**Crystals that contain barium screened for a target shear modulus**

A crystal with a shear modulus of 64 GPa (tolerance 2 GPa) is sought among 11 crystals that contain barium. Each candidate is calculated in turn, using MACE-MPA-0 in MACE.

The formation energy of each candidate, taken from earlier calculations, is listed below.

```
candidate   structure  formation energy (eV/atom)
BaZr2SnO6        Cmcm                      -2.960
BaZr2PbO6        Cmcm                      -2.983
Ba2Hf2S5O      I4/mmm                      -2.084
Ba2ScTaO6      P4/mmm                      -3.275
Ba2TaAsO6      P4/mmm                      -2.615
BaFe2SbP         I4mm                      -0.496
BaSrHfNbO6       Pmmm                      -3.194
BaIrGe         P4/nmm                      -0.580
BaNbSbO6         P312                      -2.479
Ba3Ru2SnO9      P-3m1                      -1.988
BaCuAgO2         C2/c                      -1.337
```

For crystals that contain barium, a higher formation energy has mostly been found together with a lower shear modulus in earlier results. The next candidate was selected on this basis. BaIrGe is calculated first: 17 GPa. To raise the value, BaNbSbO6 is calculated (formation energy -2.479 eV/atom, lower): 36 GPa. Below target, hence a candidate with a lower formation energy: Ba2ScTaO6 (formation energy -3.275 eV/atom) gives 91 GPa. The target corresponds, by a straight line through the two latest results, to a formation energy of about -2.884 eV/atom. BaZr2SnO6 is closest at -2.960 eV/atom. It gives 73 GPa. To bring the value down, Ba2TaAsO6 is calculated (formation energy -2.615 eV/atom, higher): 65 GPa. The crystal sought is therefore this one. No further candidates were examined.